## Search over biaxial strain in the (100) plane for a target density of LaLuO3 (Pnma)

At which biaxial strain in the (100) plane does the density of LaLuO3 (Pnma) reach 8.28 g/cm³, within 0.02 g/cm³? r2SCAN calculations in VASP answer this. Only -3.6, -2.4, -1.2 and 0 % are available as settings for the runs.

Starting point: 0 %, giving 8.18 g/cm³. So far the result is too low, and stretching a crystal usually lowers its density. The search therefore moves to -1.2 % and obtains 8.29 g/cm³.

The result is close enough to 8.28 g/cm³, and the search ends here. Exactly 8.28 g/cm³ would require about -1.09 %, by interpolation between the runs.